The question is which of 12 crystals with the wurtzite structure has a lattice parameter a of 2.55 Å, to within 0.06 Å. The lattice parameter a is calculated for one candidate at a time with GPAW at the SCAN level.

The candidates, together with their mean atomic mass, already known, are set out below.

<table>
<tr><th>candidate</th><th>mean atomic mass (u)</th></tr>
<tr><td>InSb</td><td>118.3</td></tr>
<tr><td>LiCl</td><td>21.2</td></tr>
<tr><td>ZnS</td><td>48.7</td></tr>
<tr><td>AgI</td><td>117.4</td></tr>
<tr><td>CdTe</td><td>120.0</td></tr>
<tr><td>BN</td><td>12.4</td></tr>
<tr><td>InP</td><td>72.9</td></tr>
<tr><td>HgTe</td><td>164.1</td></tr>
<tr><td>CdSe</td><td>95.7</td></tr>
<tr><td>InAs</td><td>94.9</td></tr>
<tr><td>AlN</td><td>20.5</td></tr>
<tr><td>GaN</td><td>41.9</td></tr>
</table>

For crystals with the wurtzite structure, previous results indicate that the lattice parameter a tends to be larger when the mean atomic mass is higher. This tendency informs which candidate is tried. Starting with ZnS, one obtains a lattice parameter a of 3.79 Å. This is too high, so a crystal with a lower mean atomic mass is taken next: BN, whose mean atomic mass is 12.4 u. It gives 2.54 Å. The result agrees with the target of 2.55 Å to within the tolerance, so this crystal is the one required.